This search asks which share of C replaced by Ge gives SiC (zinc blende) a mean nearest-neighbour distance of 2.096 Å, with a tolerance of 0.020 Å. The answer comes from a series of calculations with PBEsol in the unnamed plane-wave code. Only 0, 25, 50, 75 and 100 % are available as settings for the runs, and any answer must be chosen from among them.

The first run is made at 75 % and gives a value of 2.142 Å. So far the result is too high. With only one point we do not know which way the setting should move, so a second run at 25 % follows, giving 1.991 Å.

From a linear estimate based on the latest two runs, the target should be reached at about 60 %. We choose 50 % as the nearest setting and obtain 2.061 Å. Here the search ends without a match. The settings 50 % and 75 % sit next to each other, and the target 2.096 Å falls between their results, but both miss it by more than the tolerance allows. The nearest is 50 %, which gives 2.061 Å, and drawing a straight line between the two results suggests the target would be met at about 61 %.